# Selecting from crystals of three elements by band gap

We look among 11 crystals of three elements for one whose band gap equals 3.7 eV to within 0.1 eV. Each candidate in turn receives an r2SCAN calculation in GPAW. Before these calculations, we relax the crystal structures with PBEsol. For every candidate the mean atomic mass is already known. The table gives it.

| candidate | mean atomic mass (u) |
|---|---|
| CsFe2As2 (I4/mmm) | 79 |
| GaAlSb2 (Cm) | 85 |
| Fe6CuSn4 (R-3m) | 79 |
| HfNbP2 (P-3m1) | 83 |
| NbAsO4 (Pna2_1) | 39 |
| Zn2TeS (P3m1) | 73 |
| CsPbI3 (cubic perovskite) | 144 |
| TaW3C2 (P6_3/mmc) | 126 |
| NaAgCl2 (P4/mmm) | 50 |
| Rb2CaH4 (I4/mmm) | 31 |
| Cu2GeO2 (C2/c) | 46 |

The choice of the next candidate follows a trend seen in earlier results for crystals of three elements: a higher mean atomic mass mostly comes with a smaller band gap.

1. For CsPbI3, our first candidate, the calculation yields 1.5 eV.
2. We are below the target and move to GaAlSb2, whose mean atomic mass of 85 u is lower. This gives 0.9 eV.
3. The result for GaAlSb2 moves away from the target, against the rule of thumb, so the mean atomic mass is not all that counts. We continue the search. Since the result falls short of the target, the next candidate has a lower mean atomic mass. We take Rb2CaH4 (31 u) and find 3.8 eV.

With this crystal the search reaches its goal. It takes three runs in all.